**Which of the crystals of space group Amm2 reaches a chosen effective hole mass**

The task is to find, among 13 crystals of space group Amm2, a crystal with an effective hole mass of 0.591 mₑ within 0.060 mₑ. We use PBE in CP2K and treat the candidates one by one. A relaxation with PBEsol precedes these calculations and fixes the crystal structures. Previous calculations provide the minimum direct gap of all candidates, and the following table summarizes them.

```
candidate,minimum direct gap (eV)
Mg2CrMoO8,2.635
Sr2HfPbO6,1.456
KHf2BiO6,3.963
Ga2B2PN3,0.697
Hf3SnO8,3.121
NbGaPb2O6,1.937
Zr2TiSn3O9,2.334
KLaHf2O6,3.883
NbPb2SbO6,2.142
MgZnCd2O4,0.427
SrCa2Ti3O9,2.333
ZrSnPb2O6,2.259
NbAlPb2O6,1.178
```

The choice of candidates draws on earlier results for crystals of space group Amm2: within this group, a larger effective hole mass mostly accompanies a larger minimum direct gap. A first calculation, for SrCa2Ti3O9, returns 1.206 mₑ. Too high a value calls for a smaller minimum direct gap. With 1.456 eV, Sr2HfPbO6 fits, and its calculation yields 1.914 mₑ. Here Sr2HfPbO6 departs from the expected trend and moves away from the target, so more than the minimum direct gap matters. The search continues. Since the result exceeds the target, the next candidate has a smaller minimum direct gap. We take MgZnCd2O4 (0.427 eV) and find 0.305 mₑ. A straight line through the last two results puts the target at a minimum direct gap of about 0.610 eV. Among the remaining candidates, Ga2B2PN3 comes nearest (0.697 eV), and it gives 0.535 mₑ. The result meets the target of 0.591 mₑ, so this crystal is the one sought.